The question is which of 11 films that contain silicon has a work function of 3.50 eV, within 0.05 eV. I calculate the work function with PBEsol in SIESTA, one candidate at a time.

The table below lists the mean nearest-neighbour distance of each candidate from earlier calculations.

\begin{tabular}{lrrr}
\hline
candidate & crystal structure & film & mean nearest-neighbour distance (Å) \\
\hline
CoNiSi4(100) & C2/m & 18.5 Å & 2.2903 \\
FeRu2Si(110) & Heusler & 4.2 Å & 2.4772 \\
CoNiSiGe(110) & Pmc2\_1 & 8.4 Å & 2.2629 \\
Pt2SiSn(100) & Pmn2\_1 & 7.2 Å & 2.4484 \\
Ti2PtRu2Si(001) & – & 7 Å, Pt at the surface & 2.4540 \\
Ti2ZnSi(110) & Pmmm & 9.0 Å & 2.6229 \\
BaSi2(11-20) & CdI2 type & 10.2 Å & 2.7219 \\
TiVSi4(010) & Amm2 & 3.5 Å & 2.4808 \\
ZrTiSi2(100) & Pmn2\_1 & 7.4 Å & 2.4968 \\
TiSi(010) & Cmmm & 10.3 Å & 2.6242 \\
CaCo2SiAs(101) & – & 7 Å, Si at the surface & 2.3263 \\
\hline
\end{tabular}

For films that contain silicon, earlier results show the work function mostly falling as the mean nearest-neighbour distance rises. I use this to pick the next candidate.

TiVSi4(010) goes first, at 4.43 eV. Too high, so I move to a larger mean nearest-neighbour distance. BaSi2(11-20) has 2.7219 Å and comes out at 2.87 eV. A linear estimate places the target at a mean nearest-neighbour distance near 2.6245 Å. Among the remaining crystals, TiSi(010) with 2.6242 Å is closest. It gives 3.47 eV. This meets the target 3.50 eV within the tolerance, and the search ends with this crystal.